We search 11 crystals that contain mercury for a band gap of 0.582 eV. The tolerance is 0.040 eV. Candidates are calculated one at a time with HSE12 in VASP. The crystal structures were relaxed beforehand with r2SCAN.

We already know the mean atomic mass of every candidate. It is listed below:

| candidate | structure | mean atomic mass (u) |
|---|---|---|
| Cu2HgSnS4 | I-42m | 72 |
| Cu2HgGeTe3S | Cm | 102 |
| Cu2HgGeTeS3 | Cm | 78 |
| HgSe | rock salt | 140 |
| HgSe | wurtzite | 140 |
| Cu2HgGeTe4 | I-42m | 114 |
| Cu2HgSnSe2S2 | Fmm2 | 84 |
| Cu2HgSnSeS3 | Cm | 78 |
| Cu2HgGeTe2S2 | Fmm2 | 90 |
| ZnHg2Te3 | I2_12_12_1 | 142 |
| Cu2HgSnSe4 | I-42m | 95 |

Among crystals that contain mercury, a higher mean atomic mass mostly goes with a smaller band gap. Earlier results show this. It guides which candidate to try next.

The search begins with Cu2HgSnS4, which gives 1.068 eV. Above the target, so we move to a higher mean atomic mass. Cu2HgGeTe3S (102 u) yields 0.635 eV. Linear estimate from the last two results: mean atomic mass about 106 u. Closest remaining candidate Cu2HgGeTe4 (114 u) gives 0.594 eV. This is the crystal we were looking for. Its result matches the target, 0.582 eV.